Among 8 crystals of space group P3m1, I wanted to find one with a band gap of 1.102 eV, allowing 0.040 eV. Rather than calculating all of them, I computed the band gap with PBE in SIESTA for one candidate after another. The crystal structures used here had previously been relaxed with PBEsol. The candidates and their known mean atomic masses are as follows.

```
candidate  mean atomic mass (u)
AlTlAsP                    84.3
Sr3CaMg8                   41.4
TiSi4C5                    22.0
Pt7Si2Ge2                 142.5
SiGe3                      61.5
AlGa5N6                    38.3
SiSn3                      96.1
TaNbVC3                    60.1
```

My choice is guided by earlier results for crystals of space group P3m1, in which those with a higher mean atomic mass mostly show a smaller band gap.

1. The search starts with TaNbVC3. Its band gap is 0.000 eV.
2. Too low. The next choice is therefore TiSi4C5, with a lower mean atomic mass of 22.0 u. Its result is 1.075 eV.

This crystal is the one sought, and two runs were enough to find it.